# Screening of films with (0001) faces for a wanted ionisation energy

Among 13 films with (0001) faces, one with an ionisation energy of 5.1 eV, within 0.2 eV, is sought. The ionisation energy is calculated for one candidate after another with LAK in VASP 6.6.1. Prior to these calculations, the structures had been relaxed with PBEsol.

The band gap of each candidate is known from earlier calculations and is listed below.

| candidate | crystal structure | film | band gap (eV) |
|---|---|---|---|
| SiO2(0001) | P3_121 | 9.1 Å | 4.229 |
| Si3N4(0001) | P6_3/m | 5.8 Å | 2.919 |
| Si2SO3(0001) | – | 7 Å, S at the surface | 3.474 |
| YOF(0001) | R-3m | 18.8 Å | 5.269 |
| SnO2(0001) | P3_221 | 10.4 Å | 2.296 |
| Ge4F(0001) | – | 13 Å, H-capped, F at the surface | 0.735 |
| Te(0001) | P3_121 | 11.9 Å | 0.352 |
| Si2SeO3(0001) | – | 7 Å, Se at the surface | 2.923 |
| C(0001) | P6_3/mmc | 18.7 Å, H-capped | 2.658 |
| Ge4Cl(0001) | – | 13 Å, H-capped, Cl at the surface | 0.760 |
| Gd2SeO2(0001) | – | 12 Å, Se at the surface | 1.416 |
| GeO2(0001) | P3_121 | 9.5 Å | 4.330 |
| Na3Bi(0001) | P6_3/mmc | 19.3 Å | 0.152 |

Earlier results for films with (0001) faces show that a larger band gap mostly goes with a higher ionisation energy. This is used to guide the choice. An ionisation energy of 6.7 eV is obtained for the first candidate, Gd2SeO2(0001). The result exceeds the target, and a candidate with a smaller band gap is therefore chosen, namely Na3Bi(0001) (0.152 eV). It yields 2.8 eV. Linear estimation from the last two results gives a band gap of about 0.897 eV. The nearest remaining candidate, Ge4Cl(0001) (0.760 eV), is calculated and gives 6.1 eV. From a linear estimate through the last two results, the target corresponds to a band gap of about 0.576 eV. The closest remaining candidate is Ge4F(0001), with 0.735 eV, which yields 7.4 eV. For Ge4F(0001), the value departs from the target against expectation. Evidently more than the band gap matters, and further candidates are calculated. As the value is too high, Te(0001) is calculated next, its band gap being smaller at 0.352 eV. The result is 5.2 eV. With this result, the search is concluded. This crystal meets the target.